We look among 12 crystals of three elements for one with a minimum direct gap of 2.22 eV, within 0.10 eV. The minimum direct gap is calculated for one candidate at a time, with PW91 in GPAW 26.7.0. All geometries had been optimized with PBEsol before this work. The known mean atomic masses of the candidates are as follows.

| candidate | structure | mean atomic mass (u) |
|---|---|---|
| ZrTiO4 | I-4m2 | 33.85 |
| KTa3O8 | Pmmn | 59.16 |
| Zn2SeS | P3m1 | 60.45 |
| Al3GaO6 | R3 | 24.67 |
| ScTaO4 | P-4m2 | 48.32 |
| Zn2TeSe | P3m1 | 84.33 |
| BaSrO2 | P4/mmm | 64.24 |
| SrSnO3 | cubic perovskite | 50.87 |
| Al3As2P | Cmc2_1 | 43.63 |
| Ag4Cl3F | P4/mmm | 69.60 |
| Si7SnC8 | P3m1 | 25.71 |
| NaMgF3 | cubic perovskite | 20.86 |

The choice follows a trend from earlier results for crystals of three elements: where the mean atomic mass is higher, the minimum direct gap is mostly smaller.

1. The search begins with ScTaO4, which gives 2.97 eV.
2. Too high, so a crystal with a higher mean atomic mass is tried: KTa3O8, at 59.16 u, which gives 3.27 eV.
3. KTa3O8 breaks the rule of thumb. Its result lies further from the target. Other factors besides mean atomic mass matter. The search continues. Since the value is too high, we try Ag4Cl3F. Its mean atomic mass of 69.60 u is higher. The result is 2.01 eV.
4. A straight line through the last two results puts the target at a mean atomic mass of about 67.86 u. Of the remaining candidates, BaSrO2 comes nearest, at 64.24 u. It gives 2.23 eV.

The tolerance is met. The search is complete after four runs.